We searched for the share of Se replaced by Te that gave Rb2Se (antifluorite) a maximum zone-centre vibration frequency of 97 cm⁻¹, within 1 cm⁻¹. The calculations used PBEsol in VASP 6.6.1. The answer had to come from runs at 0, 33.3, 66.7 and 100 %. Those were the only settings allowed.

The first run was at 33.3 %. It gave 100 cm⁻¹. This was too high. With one run only, the direction was unknown. A run at 100 % gave 88 cm⁻¹. The target lay between the results at 33.3 % and 100 %. So we tried 66.7 %, between them. It gave 97 cm⁻¹. With 97 cm⁻¹ at 66.7 %, the target was met. In total we made three runs.